For Na2AgBi3S6 (C2/m), the question is which biaxial strain in the (001) plane yields a mean nearest-neighbour distance of 2.839 Å, within 0.002 Å. The answer is sought through PBE calculations performed with the unnamed code. Calculations are available only at the following settings: -1, -0.5, 0, +0.5 and +1 %.

The first run, at 0 %, gives 2.824 Å. At this stage the result is too low. It is known that stretching a crystal usually moves its atoms apart. The search therefore moves to +1 %, where the value is 2.851 Å. From the last two runs, a linear estimate puts the target at approximately +0.56 %. The nearest setting that can be used is +0.5 %, which gives 2.838 Å. With this result inside the tolerance, the search stops.